### Candidates from crystals of three elements with a required shear modulus

Among 11 crystals of three elements, one with a shear modulus of 126.5 GPa (tolerance 4.0 GPa) is sought. Candidates are calculated one after the other with PET-OMAD-S in UPET.

Earlier calculations provide the mean nearest-neighbour distance for every candidate, as summarised below.

| candidate | structure | mean nearest-neighbour distance (Å) |
|---|---|---|
| Cd6As3P | R-3m | 2.6816 |
| La3PbS4 | Pm-3m | 2.9182 |
| Hf3Ga2Cu4 | P-62m | 2.5143 |
| Sc3InC | Pm-3m | 2.4376 |
| Nb6GaSb | P-4m2 | 2.6424 |
| Al8Ru3Os | Immm | 2.5812 |
| NaCdSb | P4/nmm | 3.0189 |
| TaAsP | P2/c | 2.5072 |
| Zr2TiB6 | R-3m | 2.0059 |
| RbMgF3 | cubic perovskite | 2.1986 |
| Zr3Nb2N5 | R-3m | 2.2302 |

Among crystals of three elements, a larger mean nearest-neighbour distance has mostly gone together with a lower shear modulus in earlier results. The search uses this as a guide. A first calculation, for NaCdSb, yields 12.2 GPa. That is below the target, so we choose Sc3InC, whose mean nearest-neighbour distance of 2.4376 Å is smaller. It gives 80.3 GPa. From a linear estimate through the last two results, the target lies near a mean nearest-neighbour distance of 2.0432 Å. The closest remaining candidate is Zr2TiB6, at 2.0059 Å, which gives 211.9 GPa. Following a straight line through the last two results, the target should lie near a mean nearest-neighbour distance of 2.2860 Å. The closest remaining candidate, Zr3Nb2N5 at 2.2302 Å, gives 126.8 GPa. It matches the target of 126.5 GPa within the tolerance, and the search stops after four runs.